Search over biaxial strain in the (11-20) plane for a specified density of GeSiC2 (R3m)

This memo sets out a search for the biaxial strain in the (11-20) plane giving GeSiC2 (R3m) a density of 4.70 g/cm³ within 0.01 g/cm³, using PBEsol calculations in GPAW 26.7.0. The settings that can be calculated are -1, -0.5, 0, +0.5 and +1 %. Values in between cannot be run.

Starting at 0 %, the value obtained is 4.63 g/cm³. The result stands too low, and stretching a crystal usually lowers its density. On that basis -0.5 % is chosen next and gives 4.67 g/cm³. On a linear estimate the target lies at roughly -0.88 %, so the next run was at -1 %. It gives 4.70 g/cm³. That is close enough to the target, and the search stops at this point.